Screening crystals of space group P3m1 for a chosen elastic constant C44

Among 12 crystals of space group P3m1, one with an elastic constant C44 of 27.6 GPa is sought. The tolerance is 2.0 GPa. Candidates are calculated one after another with SevenNet-0 in SevenNet.

For each candidate, the mean nearest-neighbour distance is already known from previous calculations. The table collects these values.

```
candidate   mean nearest-neighbour distance (Å)
AlIn2SbAs2                               2.6046
In2Co2NiAu                               2.5996
In2NiAgPd                                2.6668
HfTiSO                                   2.3035
TaNbN2                                   1.9621
Al6CoNiRu                                2.4417
Al2GaBN4                                 1.7817
AuSbTe2                                  2.8428
Al2GaP3                                  2.3824
In2SbP                                   2.6540
Al4As3P                                  2.4390
ScGaN2                                   2.0036
```

Among crystals of space group P3m1, a larger mean nearest-neighbour distance mostly goes with a lower elastic constant C44. The search uses this to pick candidates.

ScGaN2 is calculated first. It gives 47.8 GPa.

Too high a value calls for a larger mean nearest-neighbour distance. The next candidate is HfTiSO, at 2.3035 Å. The result is 30.7 GPa.

The straight line through the last two results points to a mean nearest-neighbour distance of about 2.3579 Å. The next candidate is Al2GaP3, at 2.3824 Å. Its value is 26.3 GPa.

The target of 27.6 GPa is reached within the tolerance. This crystal is the answer, found after three runs.